At which share of Hf replaced by Zr does the Young's modulus of Hf3AlN (Cmcm) reach 240 GPa, within 1 GPa? We answer this with r2SCAN calculations in the unnamed code. The setting can take the values 0, 33.3, 66.7, 83.3 and 100 %, and runs at intermediate settings are not possible.

At 33.3 %, the first result is 255 GPa. Too high, but a single run does not tell us the direction. At 0 % the result is 265 GPa. A linear estimate from the last two runs puts the target near 83 %. We run at 83.3 %, the closest available setting, and obtain 242 GPa. Right direction, not far enough: we move on to 100 % and obtain 239 GPa. This is within the tolerance, so the search stops here. The runs suggest that exactly 240 GPa corresponds to about 94.4 %.